Here the transverse strain of ZnS (zinc blende) should come out at -0.324 %, within 0.030 %. The unknown is the strain along [111] under uniaxial stress. We search for it with PBE runs in VASP. We can only run the calculations at -1.5, -0.75, +0.75 and +1.5 %.

We start at -1.5 %. The result is 0.353 %. The current value is too high. It is known that a crystal that is stretched in one direction usually shrinks across it. This points towards -0.75 %, which gives 0.179 %. A linear estimate from the last two points puts the target near +1.42 %. We run at +1.5 %, the closest setting on offer, and get -0.334 %. This is within the tolerance, so the search ends.